Screening crystals that contain tellurium by density

RPBE calculations in SIESTA 5.4.2, one candidate at a time, are used to find which of 15 crystals that contain tellurium has a density of 3.141 g/cm³ to within 0.100 g/cm³.

Known mean atomic mass of each candidate:

```json
[
  {"candidate": "GaInTe2", "structure": "P4/mmm", "mean atomic mass (u)": 109.9},
  {"candidate": "MgCdTe2", "structure": "P3m1", "mean atomic mass (u)": 98.0},
  {"candidate": "ZnBe3Te3S", "structure": "R3m", "mean atomic mass (u)": 63.4},
  {"candidate": "CdPb2Te3", "structure": "P-3m1", "mean atomic mass (u)": 151.6},
  {"candidate": "CdPbTeSe", "structure": "R3m", "mean atomic mass (u)": 131.5},
  {"candidate": "Cd6HgTe7", "structure": "R3m", "mean atomic mass (u)": 126.3},
  {"candidate": "Sc2GeTe4", "structure": "Cccm", "mean atomic mass (u)": 96.1},
  {"candidate": "Mg4TeSe3", "structure": "R3m", "mean atomic mass (u)": 57.7},
  {"candidate": "Ta2Nb2TeC2S", "structure": "Pmm2", "mean atomic mass (u)": 91.4},
  {"candidate": "HgTe", "structure": "zinc blende", "mean atomic mass (u)": 164.1},
  {"candidate": "MgHgTeSe", "structure": "R3m", "mean atomic mass (u)": 107.9},
  {"candidate": "CdTe", "structure": "wurtzite", "mean atomic mass (u)": 120.0},
  {"candidate": "Sc2GeTe4", "structure": "Cmme", "mean atomic mass (u)": 96.1},
  {"candidate": "ZnCd2Te2S", "structure": "P3m1", "mean atomic mass (u)": 96.2},
  {"candidate": "CdPbTeSe", "structure": "P3m1", "mean atomic mass (u)": 131.5}
]
```

The choice of candidates follows a trend seen earlier for crystals that contain tellurium. Those with a higher mean atomic mass mostly have a higher density.

1. ZnCd2Te2S is calculated first and gives 4.957 g/cm³.
2. Above target. Next is ZnBe3Te3S, with a lower mean atomic mass of 63.4 u: 4.600 g/cm³.
3. The result is too high. Moving to a lower mean atomic mass, Mg4TeSe3 at 57.7 u gives 3.170 g/cm³.

This crystal meets the target within the tolerance. The search stops here.